The question is at which pressure the band gap of Na2Se (antifluorite) reaches 3.187 eV, within 0.010 eV. This can be answered with calculations using HSE06@PBE in GPAW. For the structures themselves, a relaxation with PBEsol was done first, and these calculations start from it. The set of settings is fixed at 0, 0.5, 1 and 2 GPa, and runs outside that set are not possible.

The first run, at 0 GPa, gives 2.961 eV. At an end of the range, the first value was too low. There is nothing further out to try, so the search steps inward to 1 GPa, where the value is 3.078 eV. Fitting a straight line to the last two runs gives roughly 1.93 GPa. Taking the nearest available setting, 2 GPa, the result is 3.184 eV. This result is close enough to 3.187 eV, and the search ends after three runs.